The lattice parameter a of PtSnSe2S2 (P3m1) is to be brought to 3.71 Å, within 0.01 Å, by a suitable choice of share of Se replaced by Te. The calculations use PBE+D3(BJ) in VASP. Only the settings 0, 37.5, 50, 87.5 and 100 % are available for runs.

Starting at 87.5 %, the calculation gives 3.87 Å. This lies above the target. To see which way the value moves, a second run is made at 37.5 %, which gives 3.77 Å. A straight line through the last two runs reaches the target at about 8 %. The nearest available setting is 0 %, which gives 3.71 Å. This is within the tolerance of the target, so the search ends after three runs.